**Finding a crystal with a target change in volume per atom among point defects in crystals that contain antimony**

We screen 9 point defects in crystals that contain antimony for a change in volume per atom of 0.4 %, allowing 0.1 %, with sequential PBEsol calculations in the unnamed plane-wave code.

We list the distance to the site's neighbours of all candidates, taken from earlier calculations, in the table below.

| candidate | crystal structure | defect | mean distance to neighbours (Å) |
|---|---|---|---|
| GaInSb2 | R3m | Ge-doped, cell of 32 atoms | 2.71 |
| Na2BiSbO4 | C2 | Cl-doped, cell of 32 atoms | 2.68 |
| InSb | zinc blende | Au-doped, cell of 32 atoms | 2.66 |
| Ga6Sb3As2P | Cm | Sn-doped, cell of 24 atoms | 2.60 |
| CdSbO3 | R3 | Ga-doped, cell of 40 atoms | 2.08 |
| ZnSnSb2 | I-42d | Al-doped, cell of 40 atoms | 2.67 |
| EuZn2Sb2 | P-3m1 | Ga-doped, −2% biaxial strain in the (0001) plane, cell of 30 atoms | 2.70 |
| AlGaInSb3 | Cm | Si-doped, cell of 36 atoms | 2.50 |
| AlSb | zinc blende | Hg-doped, cell of 54 atoms | 2.75 |

Earlier results for point defects in crystals that contain antimony show that those with a larger distance to the site's neighbours mostly have a larger change in volume per atom, and this guides the choice of candidates.

1. For Ge-doped GaInSb2, the first candidate, the calculation gives -0.5 %.
2. A larger distance to the site's neighbours should raise the result, so we calculate Hg-doped AlSb, with 2.75 Å, and find 0.4 %.

With this result inside the tolerance, the search identifies this crystal and concludes after two runs.